This section describes a search among 11 crystals of space group Cmc2_1 for a formation energy of -0.50 eV/atom, with a tolerance of 0.09 eV/atom. Calculations are performed with PBEsol in VASP, one candidate at a time. For each candidate, the volume per atom obtained in earlier calculations is shown below.

| candidate | volume per atom (Å³) |
|---|---|
| NbSbO5 | 14.170 |
| TaAlO4 | 11.866 |
| AlGa2P3 | 20.210 |
| Na2SiO3 | 12.915 |
| Al3As2P | 22.058 |
| NaSi2N3 | 10.627 |
| Si2N2O | 12.000 |
| Al2GaN3 | 10.760 |
| La2Si2O7 | 11.304 |
| Ti2SN2 | 17.652 |
| Al2InAs3 | 24.479 |

For crystals of space group Cmc2_1, it is known from earlier results that a larger volume per atom is mostly accompanied by a higher formation energy. This trend is used to select the next candidate.

1. The calculation of Al2InAs3 is carried out first and gives -0.35 eV/atom.
2. A smaller volume per atom is sought in the next candidate because the last result lies above the target. This leads to Al3As2P, with 22.058 Å³, which gives -0.48 eV/atom.

With this result inside the tolerance, the crystal is identified as the one sought, after two runs.